Which pressure gives AlAu2 (I4/mmm) the wanted mean nearest-neighbour distance

I want the pressure at which AlAu2 (I4/mmm) has a mean nearest-neighbour distance of 2.66 Å, to within 0.01 Å. To find it, I run SevenNet-0 calculations in SevenNet 0.13.0. Runs are only possible at 0, 4, 8, 12 and 16 GPa.

The first run, at 0 GPa, gives 2.76 Å.

The result is too high. I know that pressure usually brings the atoms closer together, so the next setting is 4 GPa. It gives 2.73 Å.

A linear estimate from the last two runs puts the target at about 13.3 GPa. I use the nearest setting, 12 GPa, and obtain 2.68 Å.

A straight line through the last two runs reaches the target at about 15.2 GPa. The nearest available setting is 16 GPa, which gives 2.66 Å.

This satisfies the tolerance, so no further run is needed.